We looked for a crystal with a density of states near the Fermi level of 0.53 states/eV per atom, within 0.05 states/eV per atom, among 12 crystals that contain titanium. Each candidate was calculated in turn with WC in Elk. The calculations started from structures that had already been relaxed with PBEsol. Before the search, the mean atomic mass of every candidate was available. These values are listed in the table that follows.

| candidate | mean atomic mass (u) |
|---|---|
| TiN (rock salt) | 30.94 |
| TiTa (CsCl type) | 114.41 |
| TiNiSb (half-Heusler) | 76.11 |
| TiAlCoRh (P4mm) | 59.17 |
| TiSi (Cmmm) | 37.98 |
| TiTaC2 (R-3m) | 63.21 |
| TiRh3 (Cu3Au type) | 89.15 |
| TiH2 (fluorite) | 16.63 |
| BaTi2Sb2S (P4/mmm) | 84.77 |
| TiTa (Cmmm) | 114.41 |
| TiAlCoCu (P4mm) | 49.33 |
| TiMoC2 (P4/mmm) | 41.96 |

The selection was guided by earlier results for crystals that contain titanium, in which the density of states near the Fermi level was mostly higher where the mean atomic mass was higher. The first crystal calculated was TiAlCoRh. Its density of states near the Fermi level came out at 0.63 states/eV per atom. The result exceeded the target, and a candidate with a lower mean atomic mass was chosen, TiAlCoCu at 49.33 u. This gave 0.70 states/eV per atom. For TiAlCoCu, the value moved away from the target rather than toward it. This showed that the mean atomic mass did not decide everything, and the search was continued. Since the result was too high, the search moved to TiSi, a crystal with a lower mean atomic mass of 37.98 u. Its value was 0.56 states/eV per atom. With this, the crystal in question had been found, and the search concluded.